### Search for a target band gap in a set of crystals that contain sodium

The aim is to find, among 11 crystals that contain sodium, a crystal whose band gap is 2.32 eV to within 0.20 eV. Candidates are calculated one after another using SCAN in VASP 6.6.1. The geometries were not optimised in these runs but taken from relaxations performed with r2SCAN.

For all candidates, the mean atomic mass is available in advance, as follows.

| candidate | mean atomic mass (u) |
|---|---|
| Na2MoO4 (spinel) | 29 |
| NaLiO2 (P6_3/mmc) | 15 |
| NaSbO2 (C2/c) | 44 |
| NaLi2Lu3Rh3Sb3 (Imm2) | 103 |
| NaLuRhSb (F-43m) | 106 |
| NaAgH2S2 (Pm) | 33 |
| NaIO4 (I4_1/a) | 36 |
| Na2PtC2 (P-3m1) | 53 |
| NaHSeO4 (P2_1/c) | 24 |
| NaLaHf2O6 (P4/mmm) | 61 |
| NaZn4As3 (P4/mmm) | 64 |

Previous calculations on crystals that contain sodium show that a smaller band gap is mostly found together with a higher mean atomic mass. The next candidate is chosen with this in mind.

The first result, for NaZn4As3, is 0.30 eV.

The last value being too low, Na2MoO4 follows, with a lower mean atomic mass of 29 u. It returns 4.84 eV.

The straight line through the two most recent results reaches the target near a mean atomic mass of 48 u. NaSbO2, with 44 u, is the closest candidate left. Its result is 1.66 eV.

A linear estimate places the target at a mean atomic mass of about 41 u. The closest remaining choice, NaIO4 with 36 u, returns 2.44 eV.

This candidate satisfies the target within the tolerance, which completes the search after four runs.